The question addressed here is which of 10 crystals that contain silicon reaches a formation energy of -0.3815 eV/atom, with a tolerance of 0.0900 eV/atom. It is answered by calculating the formation energy with PBE+D3(BJ) in CP2K, candidate by candidate. The mean nearest-neighbour distance of each candidate is known from earlier calculations and is listed below.

```
candidate         mean nearest-neighbour distance (Å)
CdAg2SiSe4 (I-4)                                2.432
MgZn3Si4N8 (P1)                                 1.821
SiO2 (P6_222)                                   1.619
Si4GeC3 (P-43m)                                 1.989
Si3Ge5Sn4 (Cm)                                  2.483
Li2CdSiSe4 (I-4)                                2.395
BaSi2 (P6/mmm)                                  2.722
ZnSiN2 (R3m)                                    1.780
MgSiN2 (I-42d)                                  1.840
ZnSiO3 (R-3)                                    1.825
```

In earlier results for crystals that contain silicon, those with a larger mean nearest-neighbour distance have, for the most part, a higher formation energy. The selection of candidates takes this into account.

Li2CdSiSe4 is taken as the starting candidate, and its formation energy is found to be -0.8122 eV/atom.

Too low. The search turns to Si3Ge5Sn4, whose mean nearest-neighbour distance of 2.483 Å is larger, and finds 0.0962 eV/atom.

The straight line defined by the last two results meets the target at a mean nearest-neighbour distance of approximately 2.437 Å. The next calculation is therefore for CdAg2SiSe4, whose mean nearest-neighbour distance of 2.432 Å is the closest available, and it gives -0.3042 eV/atom.

The deviation from the target is within the tolerance, which identifies this crystal as the one sought.